# Search over biaxial strain in the (001) plane for a target mean nearest-neighbour distance in Al4SbAs2P (Pm)

This search aimed to find the biaxial strain in the (001) plane that brings the mean nearest-neighbour distance of Al4SbAs2P (Pm) to 2.461 Å, within 0.002 Å. All runs used PBE in GPAW. Runs were only possible at -3, -2, -1 and 0 %.

At 0 %, the first calculation gave 2.469 Å.

Because stretching a crystal usually moves its atoms apart and the last result was too high, the next setting followed directly: −2 %. Its run gave 2.449 Å.

Following a straight line through the last two points, the target should be reached near −0.8 %. We used −1 %, the nearest available setting, and obtained 2.460 Å.

This was close enough to 2.461 Å, which ended the search after three runs.

The table below lists every run in the order it was carried out.

```
strain (%)  mean nearest-neighbour distance (Å)
0                                         2.469
−2                                        2.449
−1                                        2.460
```